## Picking one of the crystals of space group P4/nmm that contain oxygen by its band gap

Here we search 9 crystals of space group P4/nmm that contain oxygen for a band gap of 0.538 eV. The tolerance is 0.100 eV. We calculate one candidate after the other with LDA in the unnamed code. The table below lists the mean nearest-neighbour distance for every candidate, taken from earlier calculations.

| candidate | mean nearest-neighbour distance (Å) |
|---|---|
| LaBiS2O | 2.4973 |
| LiTlSO | 2.3050 |
| LiBiSO | 2.3393 |
| YIO | 2.5725 |
| SnO | 2.2039 |
| ZrSO | 2.3404 |
| LaIO | 2.7081 |
| LaBiTe2O | 2.7043 |
| LaBiSe2O | 2.5758 |

Earlier results for crystals of space group P4/nmm that contain oxygen show that those with a larger mean nearest-neighbour distance mostly have a larger band gap. We use this to guide the choice.

1. We begin with LaIO and get 3.043 eV.
2. That is too high. So next we pick a crystal with a smaller mean nearest-neighbour distance: ZrSO, at 2.3404 Å. It gives 0.548 eV.

The search is over after two runs: this crystal is the one we were looking for.